### Locating the biaxial strain in the (001) plane at which ZrN (rock salt) reaches the wanted volume per atom

This search fixes the biaxial strain in the (001) plane for which ZrN (rock salt) reaches a volume per atom of 11.9 Å³, give or take 0.1 Å³. Calculations: PET-MAD-S 1.6, UPET. The setup allows runs at -1.2, 0, +1.2 and +2.4 % and at no other settings.

We start at 0 % and get 12.2 Å³. The value so far is too high. Since stretching a crystal usually gives it more volume, the next run moves to -1.2 %, which gives 11.9 Å³. This meets the target of 11.9 Å³, so no further runs are needed.